Determination of the pressure that gives BaTiO3 (P4mm) a specified width of the top valence band

The question considered here is the pressure at which BaTiO3 (P4mm) attains a width of the top valence band of 1.39 eV, with a tolerance of 0.02 eV. Calculations with r2SCAN, carried out in the unnamed code, are used to answer it. Calculations are available only at -2, 0, 1.8 and 7 GPa.

At 7 GPa, the starting point, the calculation gives 1.07 eV. A value that is too low at the very edge of the range leaves only one direction open. Accordingly, 1.8 GPa is tried next, with a result of 1.23 eV. On a linear estimate from the last two points, the target would be met at about -3.4 GPa. A run at -2 GPa, the nearest setting available, gives 1.39 eV. This lies within the tolerance, and no further runs are required.